**On the biaxial strain in the (001) plane required for a prescribed density of NiPdGe2 (P2_1/m)**

The target is a density of 8.750 g/cm³ for NiPdGe2 (P2_1/m), within 0.010 g/cm³. The corresponding biaxial strain in the (001) plane is located by a sequence of PET-OMAD-S calculations in UPET. The available runs are restricted to 0, +1, +2 and +3 %, and no intermediate settings can be computed.

The initial run is made at 0 % and yields 8.882 g/cm³.

The current value is too high. It is known that stretching a crystal usually lowers its density. The search therefore moves to +2 %, which yields 8.752 g/cm³. This value meets the target of 8.750 g/cm³ within the tolerance, and no further run is needed.